# Pressure as a control on the maximum zone-centre phonon frequency without LO shift of ScCuS2 (P3m1)

The aim here is to find the pressure at which ScCuS2 (P3m1) attains a maximum zone-centre phonon frequency without LO shift of 353.9 cm⁻¹, to within 2.0 cm⁻¹. The maximum zone-centre phonon frequency without LO shift is computed with PBE in VASP 6.6.1. It should be kept in mind that the calculations were restricted to 0, 1.5, 3 and 6 GPa.

A first calculation at 1.5 GPa gives a value of 363.6 cm⁻¹. The value lies above the target. Since one run alone cannot show the direction, we try 3 GPa next and obtain 372.7 cm⁻¹.

A linear estimate from the last two results places the target near −0.1 GPa. We therefore run at 0 GPa, the closest available setting, and obtain 353.8 cm⁻¹. With the result now inside the tolerance, the search ends. It required three runs in all.

All runs mentioned in this section appear in the table below, listed chronologically.

```
pressure (GPa)  max. phonon at Γ, no LO shift (cm⁻¹)
1.5                                            363.6
3                                              372.7
0                                              353.8
```